Let me now determine at which biaxial strain in the (110) plane the density of Sr2TiO4 (I4/mmm) equals 4.953 g/cm³ to within 0.010 g/cm³. I calculate it with PET-OMat-S, running UPET 0.3.1. Keep in mind that the only settings I am able to compute are -2, -1, 0, +1 and +2 %.

The first run, at 0 %, gives 4.883 g/cm³.

The current result is too low. I use the fact that stretching a crystal usually lowers its density, so -2 % is the natural next step. It gives 5.014 g/cm³.

If the value changed linearly, the target would be reached at about -1.1 %. The closest available setting is -1 %. It gives 4.948 g/cm³.

So the target is met at -1 %, with 4.948 g/cm³, after three runs.